### Adjustment of the pressure for a chosen elastic constant C11 of InAg3 (Cu3Au type)

Calculations with UPET 0.3.1 at the PET-OMAD-S level were used to find the pressure for which the elastic constant C11 of InAg3 (Cu3Au type) lies within 2.00 GPa of 107.70 GPa. Only a fixed set of settings could be run, namely 0, 2.5, 5 and 7.5 GPa.

The first run, at 2.5 GPa, gave 118.35 GPa.
The result lay above the target, and with only one run the direction was unclear. A run at 7.5 GPa gave 157.93 GPa.
From a straight line through the previous two runs, I estimated about 1.2 GPa. The nearest setting available was 0 GPa, where the value came out as 108.64 GPa.
Since this value lies within the tolerance, no further runs were needed, and the search took three runs in total.